This entry seeks the biaxial strain in the (001) plane at which SrCaTi2O6 (I-42m) has a strain normal to the plane of -0.6 %. A deviation of 0.1 % is accepted. The runs use MACE-MPA-0 in MACE 0.3.16. Runs are available only at the following settings: -1.6, -0.8, +0.8 and +1.6 %.

At +1.6 % the result is -1.1 %. It is known that a crystal that is stretched in a plane usually gets thinner across it. The value reached so far is too low. The next run therefore uses +0.8 %. Its result is -0.6 %. This is close enough to the target. No further runs are needed.